### Picking, from films with (110) faces, a crystal with a chosen electron affinity

Suppose an electron affinity of 4.4 eV is required, within 0.1 eV. Which of 15 films with (110) faces provides it? We calculate candidates one at a time, using CP2K with PBE. All geometries come from an earlier relaxation with r2SCAN.

The band gap of each candidate is known from earlier calculations and is listed in the table below.

```
candidate       crystal structure                     film  band gap (eV)
Al7Sb2As5(110)                  –  14 Å, Sb at the surface          0.390
Ge(110)                   diamond          6.1 Å, H-capped          1.225
Li2SiO3(110)               Cmc2_1                    9.2 Å          4.466
Si3Ge(110)                   Cmcm          6.3 Å, H-capped          1.520
YAuSn(110)           half-Heusler                    4.7 Å          0.401
MgSe(110)             zinc blende                    4.2 Å          3.120
AlAs(110)                       –  14 Å, As at the surface          0.896
Li2VO2F(110)                 C2/m                    7.9 Å          0.501
LiF(110)                rock salt                   12.9 Å          6.178
Rb2SiF6(110)                Fm-3m                    9.2 Å          6.553
ZrHfO4(110)                I4_1/a                    7.1 Å          3.655
Ba2YTaO6(110)               Fm-3m                    6.0 Å          2.122
GaCuS2(110)                 I-42d                    7.5 Å          1.464
LaSO(110)                    Cmce                   13.4 Å          1.700
LiMgAs(110)          half-Heusler                    8.8 Å          1.516
```

To guide the choice, we use a trend from earlier results for films with (110) faces: those with a larger band gap mostly have a smaller electron affinity.

1. We begin with MgSe(110) and obtain 3.5 eV.
2. As the value falls short of the target, the next candidate should have a smaller band gap. This is GaCuS2(110), at 1.464 eV, which gives 3.9 eV.
3. Too low, then. Next is Li2VO2F(110), whose band gap of 0.501 eV is smaller, and it yields 2.7 eV.
4. Against the rule of thumb, the result for Li2VO2F(110) moved away from the target, so band gap is not all that counts. The search continues. To bring the value up, the next candidate has a smaller band gap: Al7Sb2As5(110) (0.390 eV). It returns 4.3 eV.

That result matches the target of 4.4 eV, and the search stops after four runs.